The target is a minimum direct gap of 0.76 eV, with a tolerance of 0.10 eV. We compute candidates from 8 crystals of three elements one after the other, using r2SCAN in VASP. The structures come from a prior relaxation with PBE. The mean atomic mass is already known for every candidate. The table lists it:

```
candidate        mean atomic mass (u)
Pb5TeS4 (R-3m)                  129.2
LaTaO4 (I-4m2)                   64.0
Li2HCl (P4/mbm)                  12.6
LaScO3 (C2/m)                    46.4
NaAgO (I4/mmm)                   49.0
Sc2PbTe4 (Pnma)                 115.4
SiSnC2 (P3m1)                    42.7
ScInN2 (C2/m)                    46.9
```

Among crystals of three elements, a higher mean atomic mass has mostly gone together with a smaller minimum direct gap in earlier results, and the search makes use of this.

Candidate one is LaTaO4, which yields 3.41 eV. Since the result is too high, we go to a higher mean atomic mass: Pb5TeS4, at 129.2 u, gives 0.81 eV. The result lies within the tolerance. We take this crystal as the answer and end the search.